Si3Ge3N8 (P-6): locating the biaxial strain in the (0001) plane that yields a chosen mean nearest-neighbour distance

The aim is to find the biaxial strain in the (0001) plane that brings the mean nearest-neighbour distance of Si3Ge3N8 (P-6) to 1.7601 Å, within a tolerance of 0.0009 Å. The calculations are carried out with PBEsol in GPAW 26.7.0. It should be recorded that runs were possible at -2.25, -1.5, -0.75 and 0 % and at no other settings.

The first run, at -0.75 %, gave 1.7660 Å. Given that stretching a crystal usually moves its atoms apart, a value that is too high indicates on which side the next setting should lie. Accordingly, -1.5 % was chosen and gave 1.7595 Å.

This result falls within the accepted tolerance around the target of 1.7601 Å. No further setting was tested. Interpolating between the runs, exactly 1.7601 Å would be reached at about -1.431 %.